Out of 11 crystals of three elements, which one comes to a maximum zone-centre phonon frequency without LO shift of 299 cm⁻¹, within 20 cm⁻¹? We check the candidates one after another with PBEsol in VASP.

We can start from earlier results, which give the following values of bulk modulus for the candidates.

| candidate | structure | bulk modulus (GPa) |
|---|---|---|
| LuYO3 | P2_1/m | 158.69 |
| Al2NiPt | P4/mmm | 186.55 |
| Si7SnC8 | F-43m | 206.90 |
| TiWN | R3m | 273.47 |
| KTlCl2 | P-3m1 | 20.43 |
| CaWO3 | cubic perovskite | 215.38 |
| YZnPb | half-Heusler | 57.67 |
| LiCdAg2 | P4/mmm | 72.90 |
| HfMoN2 | P4/mmm | 319.99 |
| RbNbO3 | Amm2 | 106.87 |
| Zn2SeS | P-4m2 | 71.41 |

Previous results give us a rule of thumb for crystals of three elements. When their bulk modulus is higher, their maximum zone-centre phonon frequency without LO shift is mostly higher too, and this guides the choice.

First up is HfMoN2, and its maximum zone-centre phonon frequency without LO shift is 494 cm⁻¹. That is too high, so the next pick has a lower bulk modulus: CaWO3, at 215.38 GPa. It gives 717 cm⁻¹. So CaWO3 went the wrong way. The rule of thumb does not always hold, and the bulk modulus is only part of the picture. Since the value is too high, a crystal with a lower bulk modulus is chosen next. This is KTlCl2, with 20.43 GPa, and it gives 156 cm⁻¹. The linear estimate from the last two results is a bulk modulus of about 70.12 GPa. That makes Zn2SeS, with 71.41 GPa, the nearest remaining match, and it gives 286 cm⁻¹. This is the crystal we were looking for.